The target is a uniaxial stress of −0.43 GPa for Li4H4SeSO10 (P1), to within 0.04 GPa. The setting varied is strain along [100] under uniaxial stress, and each run uses PBEsol in VASP 6.6.1. Runs exist for -1, -0.5, +0.5 and +1 % only.

At −0.5 %, the starting point, the result is −0.21 GPa. Given that more stretching needs more tensile stress, and that the present result is too high, the search continues with −1 %. The value there is −0.45 GPa. That result meets the target of −0.43 GPa within the tolerance, so no further runs are needed. Interpolation between the runs places an exact −0.43 GPa at roughly −0.958 %.